Which of the crystals of three elements has the wanted volume per atom

Find which of 12 crystals of three elements has a volume per atom within 0.80 Å³ of 9.48 Å³. Each candidate is calculated in turn, using PBE in VASP. The mean atomic mass, already known for each candidate, is listed below.

```
candidate  structure  mean atomic mass (u)
Sr3Ga4Co4      I-43m                    71
TmV2Sn2         Pbcm                   102
In7Sb4P3        Imm2                    99
Ge2SnPb3        P3m1                   148
TaMnP2         P-3m1                    74
MgFe4As10        R3m                    66
Al4SbAs3         R3m                    57
Mn4SnP10         R3m                    43
SnSe2O6       P2_1/c                    41
ScTaB4          Pmmm                    45
Nb3AlFe8        P3m1                    63
LaNi5Sn     P6_3/mmc                    79
```

We are guided by earlier results for crystals of three elements: where the mean atomic mass is higher, the volume per atom is mostly larger as well.

First, LaNi5Sn: 15.00 Å³.

The result is too high, so a crystal with a lower mean atomic mass comes next: Nb3AlFe8, with a mean atomic mass of 63 u. It gives 12.93 Å³.

Above target, so the next candidate has a lower mean atomic mass. This is ScTaB4, at 45 u, giving 9.44 Å³.

The result agrees with the target of 9.48 Å³ within the tolerance, so this is the crystal sought.